Selection of a crystal with a target transverse speed of sound from crystals of space group Pmn2_1

The question addressed here is which of 14 crystals of space group Pmn2_1 has a transverse speed of sound of 1.80 km/s, within 0.10 km/s. The transverse speed of sound is calculated with PET-OMAD-S in UPET, one candidate at a time.

The volume per atom of each candidate is known from earlier calculations and is listed below.

```
candidate	volume per atom (Å³)
TiPdSi2	14.074
InHO2	9.937
GaAgHg2S4	23.061
Hf2TiNbN4	10.642
Ta2Nb2TeC2S	14.579
InPd2As	17.408
AlHO2	7.011
BaSrCa2Sn2	35.099
WMoC	12.238
TiWO5	13.073
MgPb2S3	23.966
Al2AsP	21.620
ZrTiSi2	15.902
Mg2ZnCdHg2Te6	32.948
```

Among crystals of space group Pmn2_1, a larger volume per atom has mostly gone with a lower transverse speed of sound in earlier results, and the search makes use of this. The first crystal calculated is InHO2, with the result 3.30 km/s. Since the value is too high, a candidate with a larger volume per atom follows, namely InPd2As with 17.408 Å³. The calculation gives 1.93 km/s. With the value too high, Al2AsP is chosen next for its larger volume per atom of 21.620 Å³. Its result is 3.56 km/s. The result for Al2AsP moved away from the target, contrary to the rule of thumb, so the volume per atom is evidently not the only factor. The search continues. As the value exceeds the target, the next candidate is chosen with a larger volume per atom. This is Mg2ZnCdHg2Te6 (32.948 Å³), which yields 1.47 km/s. With the value too low, MgPb2S3 is chosen next for its smaller volume per atom of 23.966 Å³. Its result is 1.87 km/s. Having reached the target after five runs, the search ends with this crystal.